Locating a crystal with a chosen electronic permittivity among crystals of three elements

We look for a crystal among 9 crystals of three elements whose electronic permittivity is 10.4, to within 0.3. Each candidate is calculated separately with r2SCAN, using the unnamed plane-wave code.

The following table gives, for each candidate, the minimum direct gap as found in earlier calculations.

| candidate | minimum direct gap (eV) |
|---|---|
| Ga2AsP (Pmn2_1) | 1.6 |
| CaTiO3 (P4mm) | 3.3 |
| KIn2Cl3 (Immm) | 2.5 |
| GaCuO2 (P6_3/mmc) | 2.2 |
| CdCO3 (R-3c) | 4.4 |
| Al5Sb4As (I-4) | 2.0 |
| Al2InN3 (P6_3mc) | 1.7 |
| Cs2Pb2O3 (R-3m) | 1.6 |
| HfSiO4 (P-6m2) | 5.3 |

Earlier results for crystals of three elements show that those with a larger minimum direct gap mostly have a lower electronic permittivity. This guides the choice of the next candidate.

We begin with Al2InN3. Result: 5.1. Too low. The next candidate should have a smaller minimum direct gap, so we take Ga2AsP, whose minimum direct gap is 1.6 eV. Result: 10.4. That meets the target of 10.4, so the search stops with this crystal.